### Search for a specific maximum zone-centre phonon frequency without LO shift among crystals of space group Amm2

Which of the 16 crystals of space group Amm2 has a maximum zone-centre phonon frequency without LO shift within 20.0 cm⁻¹ of 871.0 cm⁻¹? I calculated the candidates in turn with PET-OMat-S, using UPET 0.3.1. From earlier calculations, the mean nearest-neighbour distance is already available for all candidates:

```
candidate    mean nearest-neighbour distance (Å)
MnZn3Te3Se                                  2.59
MgV2GeO8                                    1.79
In3Cu3Ag4                                   2.81
HfTiSi4                                     2.54
TaNb5As6                                    2.64
Ta2Co4Si3Ge                                 2.33
Mn2Fe2Ni3Pt                                 2.53
Pd5PtSi3                                    2.46
ZrTiPb2S6                                   2.43
Na2Ta2P3Cl3                                 2.60
K2PtI3Br                                    2.84
CoPd5Si2Ge                                  2.40
In8As5P3                                    2.62
Al8As5P3                                    2.42
VMoB2                                       2.05
Cu2AuSn                                     2.70
```

The choice of the next candidate is guided by earlier results for crystals of space group Amm2, in which a larger mean nearest-neighbour distance mostly coincided with a lower maximum zone-centre phonon frequency without LO shift.

For the first candidate, Al8As5P3, the maximum zone-centre phonon frequency without LO shift comes out as 414.7 cm⁻¹. That is too low, so the next candidate should have a smaller mean nearest-neighbour distance: VMoB2, at 2.05 Å. It gave 708.4 cm⁻¹. A linear estimate from the last two points places the target near a mean nearest-neighbour distance of 1.85 Å. The closest remaining candidate is MgV2GeO8, at 1.79 Å, which yielded 877.7 cm⁻¹. That matches the target of 871.0 cm⁻¹, so this crystal is the one looked for.